For TaSi2 (P6_422), the mean nearest-neighbour distance is to be brought to 2.55 Å within 0.01 Å by choosing the biaxial strain in the (11-20) plane. Runs use PBEsol in VASP 6.6.1. Runs are possible only at -2.25, -1.5, -0.75 and 0 %.

The first run, at 0 %, gives 2.57 Å. The value so far is too high. Since stretching a crystal usually moves its atoms apart, the next setting is -1.5 %, on the side this points to. It gives 2.53 Å. The last two runs, joined by a straight line, point to about -0.75 %. The run is made at -0.75 %, the nearest setting, and gives 2.55 Å. This is close enough, and the search ends.